A wanted mean nearest-neighbour distance for CN (Pnnm) by adjusting the thickness of a film with (010) faces

Sought: the thickness of a film with (010) faces that brings the mean nearest-neighbour distance of CN (Pnnm) to 1.413 Å, within 0.001 Å. Each run uses r2SCAN in the unnamed plane-wave code. Only the settings 7.9, 10.6, 13.2 and 15.8 Å are available for calculation, and no values in between can be run.

A first run at 10.6 Å yields 1.410 Å. Too low, but the direction is not yet clear from a single run. A second run at 13.2 Å gives 1.413 Å. That result is within the tolerance, and the search stops after two runs.